The goal: among 10 crystals that contain cadmium, find an elastic constant C11 of 268.9 GPa. Within 6.0 GPa is fine. The elastic constant C11 comes from SevenNet-l3i5, run in SevenNet 0.13.0, candidate by candidate. Each candidate has a known mean nearest-neighbour distance from earlier calculations. They are listed below.

\begin{tabular}{lrr}
\hline
candidate & structure & mean nearest-neighbour distance (Å) \\
\hline
Cd6TeS5 & P3m1 & 2.585 \\
Mg2ZnCdO4 & P4/mmm & 2.226 \\
In2CdGeO6 & P-6m2 & 2.016 \\
VCd2Ge & P4/mmm & 2.874 \\
Ga2Cd4O7 & P6\_3/mmc & 2.117 \\
Ca2ZnCdO4 & P4/mmm & 2.343 \\
ZnCdGeSnO6 & R3 & 1.998 \\
MgCd2Hg3S6 & P3m1 & 2.556 \\
CdO & rock salt & 2.393 \\
MgIn4CdO8 & F-43m & 2.159 \\
\hline
\end{tabular}

In crystals that contain cadmium, earlier results link the two the other way round. A larger mean nearest-neighbour distance mostly means a lower elastic constant C11. We let that steer the choice.

1. First candidate: CdO. Result: 178.4 GPa.
2. That's below the target. We go for a smaller mean nearest-neighbour distance: ZnCdGeSnO6, with 1.998 Å. Result: 267.7 GPa.

267.7 GPa for ZnCdGeSnO6. That's close enough to 268.9 GPa, and we stop after two runs.